Runs with HSE06 in VASP were carried out on CuBSe2 (I-42d) to find the biaxial strain in the (001) plane that gives a density of 5.959 g/cm³, within 0.010 g/cm³. For this question, results can be obtained at -4.5, -3, -1.5 and 0 % only.

A first run was made at 0 %, giving 5.688 g/cm³.

The value obtained so far is too low. Since stretching a crystal usually lowers its density, the next run is made with -3 %, which gives 5.859 g/cm³.

A linear estimate from the last two runs places the target near -4.8 %. The closest available setting is -4.5 %, where 5.954 g/cm³ was obtained.

As the target is reached within the tolerance, the search is stopped. Three runs were made in all.